At which biaxial strain in the (0001) plane does the minimum direct gap of AlN (wurtzite) reach 5.685 eV, within 0.020 eV? Calculations with mBJ in VASP should answer this. Relaxation of the structures was done separately, with LDA. Calculations can be done at -2.4, -1.6, -0.8 and 0 % and at no other setting.

At -2.4 %, the result is 5.875 eV.

We started at the end of the range, and the result came out too high. That leaves settings on one side only. Next is -0.8 %, which gives 5.677 eV.

This meets the target, and we stop.

By interpolation between the runs, the exact target of 5.685 eV would lie at about -0.865 %.